It is to be determined at which biaxial strain in the (100) plane a strain normal to the plane of 1.826 % ± 0.200 % is obtained for ZrTi3Si4 (Cmc2_1). PBE calculations are run in the unnamed plane-wave code for this. The runs are restricted to -3, -1.5, +1.5 and +3 %.

A first run at -3 % gives 2.253 %. It is known that a crystal that is stretched in a plane usually gets thinner across it. With the current value too high, the search was therefore moved to +1.5 %, which gave -1.100 %. As the target is bracketed by -3 % and +1.5 %, the run at -1.5 % is made next. It gives 1.114 %. The search ends without a setting inside the tolerance. Of the two neighbouring settings -3 % and -1.5 %, whose results enclose the target of 1.826 %, the closer one is -3 %, at 2.253 %. Linear interpolation between them places 1.826 % at about -2.4 %.